## Finding a target Young's modulus within crystals of three elements

One candidate at a time, PET-OMat-S calculations in UPET give the Young's modulus of 13 crystals of three elements until one reaches 240 GPa, within 8 GPa.

For each candidate, earlier calculations have already given the volume per atom:

```
candidate              volume per atom (Å³)
AgAu3Pt (P1)                           17.3
Ni5RhMo2 (Amm2)                        12.3
FeCoPd2 (P2/m)                         13.6
Fe5Pd3Rh2 (P4/mmm)                     13.6
HfTa3C4 (Pmmm)                         11.5
NaZnP (half-Heusler)                   19.3
NiRuGe2 (P4/mmm)                       13.5
Mn2AsP (P2_1/c)                        13.1
NbInPt (half-Heusler)                  20.7
Na2InTl (F-43m)                        27.2
Li2VS2 (P-4m2)                         18.4
Ga4SbP3 (P-43m)                        23.0
NiPdSi2 (P4mm)                         13.0
```

Earlier results for crystals of three elements show that a larger volume per atom mostly goes with a lower Young's modulus. This guides the choice.

First up: AgAu3Pt. Result: 72 GPa. Below target, so HfTa3C4 is chosen for its smaller volume per atom of 11.5 Å³. It yields 458 GPa. To bring the value down, the next candidate has a larger volume per atom: FeCoPd2 (13.6 Å³). It returns 178 GPa. Joining the last two results by a straight line points to a volume per atom of roughly 13.1 Å³. Mn2AsP lies nearest with 13.1 Å³ and yields 237 GPa. With this result, the crystal sought is identified.